Which of 11 crystals of three elements has an effective hole mass of 0.091 mₑ, within 0.020 mₑ? To find out, we calculate the effective hole mass with PBEsol+D3(BJ) in VASP 6.6.1, one candidate at a time. The structures themselves were not relaxed in these calculations. That step had been done earlier with r2SCAN.

From previous calculations, the candidates have these values of minimum direct gap:

| candidate | minimum direct gap (eV) |
|---|---|
| GaAlAs2 (Cm) | 0.84 |
| GaAlP2 (Cm) | 1.59 |
| AlInAs2 (I-42d) | 0.71 |
| AlInP2 (I-42d) | 1.58 |
| Al3InO6 (R-3) | 3.91 |
| Ga7As6P (R3) | 0.59 |
| GaIn3S6 (R3) | 0.50 |
| SrCa2As2 (P-3m1) | 1.66 |
| Ga5AsP4 (Imm2) | 1.41 |
| InAlSb2 (I-42d) | 0.48 |
| SrIn2Se4 (Cccm) | 1.72 |

Past results for crystals of three elements point the way, since a larger minimum direct gap in these crystals has mostly come with a larger effective hole mass.

The first candidate is AlInP2, with an effective hole mass of 0.321 mₑ. The result is above the target, so we turn to a crystal with a smaller minimum direct gap, namely Ga5AsP4 (1.41 eV), which gives 0.202 mₑ. The value lies above the target. A crystal with a smaller minimum direct gap should help, so GaAlAs2 (0.84 eV) is next, giving 0.179 mₑ. That is too high, so the next pick has a smaller minimum direct gap: AlInAs2, at 0.71 eV. It gives 0.141 mₑ. The value lies above the target. A crystal with a smaller minimum direct gap should help, so Ga7As6P (0.59 eV) is next, giving 0.088 mₑ. This crystal fits the target of 0.091 mₑ, and the search ends here.